**A search over strain along [1-100] under uniaxial stress for a target volume per atom in Nb2W2SeS7 (P3m1)**

For Nb2W2SeS7 (P3m1), we look for the strain along [1-100] under uniaxial stress that gives a volume per atom of 18.50 Å³, accepting a deviation of 0.03 Å³. The runs are done with VASP at the PBE+D3(BJ) level. Each run must use one of the settings -3, -1.5, 0, +1.5 and +3 %. Other settings are not available.

We start at −1.5 % and obtain 18.14 Å³. Known from physics: stretching a crystal usually gives it more volume. With the current value too low, the search moves to 0 % and obtains 18.30 Å³. A straight line through the last two runs reaches the target at about +1.9 %. The nearest available setting is +1.5 %, which gives 18.48 Å³. The target is reached within the tolerance after three runs, and the search is complete.